This section looks for the pressure that gives PbTiO3 (cubic perovskite) a minimum direct gap of 1.485 eV, allowing a tolerance of 0.004 eV. The calculations were carried out with PBEsol in FLEUR MaX-R8.1. Because the available runs cover just 0, 2.5, 5 and 10 GPa, the question can only be answered to the resolution of these settings.

Starting at 0 GPa gives a value of 1.569 eV. The first run used the setting at one end of the available range, and the value it gave was too high. This meant that only the settings on one side of it were left to try, so the next run used 5 GPa, which gave 1.527 eV.

A linear estimate from the last two runs puts the target at roughly 10.0 GPa, so the next run was at 10 GPa, the closest setting available. It gives 1.485 eV. This is within the tolerance, so the search ended here.